Finding the biaxial strain in the (0001) plane that gives BN (wurtzite) a chosen band gap

The aim is to find the biaxial strain in the (0001) plane at which the band gap of BN (wurtzite) reaches 5.41 eV, within 0.03 eV. Calculations with PBE in VASP 6.6.1 answer this. The available runs cover the settings -3, -1.5, 0, +1.5 and +3 %. No other setting can be run.

At -3 %, the result is 4.90 eV. The first run was made at an extreme setting. Its result was too low. This left only the settings on one side as candidates. The next choice was -1.5 %, which gave 5.07 eV. Following a straight line through the two latest results, the target should lie near +1.5 %. The run is made at +1.5 % and yields 5.32 eV. A linear estimate puts the target at roughly +2.6 %. The nearest setting, +3 %, gives 5.40 eV. This result lies within the tolerance, so the search ends here.